For Zn4TeSe2S (Pmm2), we search for the pressure that gives a density of 5.491 g/cm³ within 0.020 g/cm³. The runs use PET-MAD-S 1.6 in UPET. Calculations are available only at 0, 1, 2 and 4 GPa.

Run one uses 0 GPa and gives 5.174 g/cm³. The value so far is too low. Since pressure raises the density, the next run uses 1 GPa. It gives 5.259 g/cm³.

A straight line through the last two runs reaches the target at about 3.7 GPa. The nearest available setting is 4 GPa. It gives 5.489 g/cm³. This is within the tolerance of the target, so the search stops.